We are looking for a volume per atom of 13.5 Å³, within 0.5 Å³, among 9 crystals of space group Cm. The volume per atom is calculated for one crystal at a time, with PBEsol in VASP 6.6.1. For every candidate the mean atomic mass is already known. Here it is:

```
candidate	mean atomic mass (u)
HfCd2SiO6	53
MnZnSe2	70
Mg2SnSe2O2	51
W3Si5Ge	85
AlB3As2N2	30
Ga2InSb2As	95
PbSnS2	98
TaNb2VO10	41
Y3Sc2Ga3N8	42
```

Earlier results for crystals of space group Cm show that those with a higher mean atomic mass mostly have a larger volume per atom. We use this to guide the choice. As a first try we take MnZnSe2. The calculated volume per atom is 22.9 Å³. Since the result exceeds the target, the next candidate has a lower mean atomic mass. This is AlB3As2N2 (30 u), which gives 10.9 Å³. The last two results define a straight line that meets the target at a mean atomic mass of around 39 u. The nearest remaining crystal is TaNb2VO10 (41 u), which gives 13.2 Å³. That matches the target of 13.5 Å³, so the search ends with this crystal.